The search covers 11 films with (11-20) faces, with the aim of finding an ionisation energy of 5.1 eV (tolerance 0.1 eV). Candidates were calculated one after another with LDA in GPAW. The structures used in these calculations had previously been relaxed with PBEsol.

Earlier calculations give the following values of the band gap for the candidates.

\begin{tabular}{lrrr}
\hline
candidate & crystal structure & film & band gap (eV) \\
\hline
GaN(11-20) & R-3m & 6.3 Å & 0.6 \\
ZnCdTe2(11-20) & R3m & 6.6 Å & 1.6 \\
Al2TeC(11-20) & R3m & 5.4 Å & 0.1 \\
MgZnO2(11-20) & P3m1 & 4.9 Å & 2.2 \\
GaInAsN(11-20) & P3m1 & 7.5 Å & 0.6 \\
GaInSbN(11-20) & R3m & 3.9 Å & 1.6 \\
Ga2AsP(11-20) & P3m1 & 5.9 Å & 0.8 \\
AlGaAsN(11-20) & R3m & 5.3 Å & 0.5 \\
CdHgSeS(11-20) & R3m & 6.4 Å & 1.0 \\
ZnS(11-20) & wurtzite & 11.3 Å & 2.4 \\
CdHgTeS(11-20) & P3m1 & 6.6 Å & 1.3 \\
\hline
\end{tabular}

The choice of candidates relied on earlier results for films with (11-20) faces, in which the ionisation energy is mostly higher where the band gap is larger.

1. For CdHgTeS(11-20), the first candidate, the calculated ionisation energy is 5.8 eV.
2. Since the value exceeds the target, AlGaAsN(11-20) was taken next because of its smaller band gap of 0.5 eV. The result is 5.1 eV.

The result matches the target of 5.1 eV within the tolerance, so this is the crystal sought.